Search over shear strain between [010] and [100] for a target mean nearest-neighbour distance of Hf2TaNbC4 (C2/m)

I searched for the shear strain between [010] and [100] that gave Hf2TaNbC4 (C2/m) a mean nearest-neighbour distance of 2.2516 Å within 0.0010 Å, calculating each setting with r2SCAN in the unnamed plane-wave code. The calculations could only be run at 0, +1.12, +2.25 and +3.38 %.

The first run, at +3.38 %, gave 2.2327 Å. The result from the first run, made at an end setting, was too low. Because no setting existed past that end, the search could only continue in one direction, and +2.25 % gave 2.2422 Å. The last two runs, joined by a straight line, pointed to about +1.1 %. The closest setting I could use was +1.12 %, and it gave 2.2511 Å. That was within the tolerance of the target, so the search stopped there.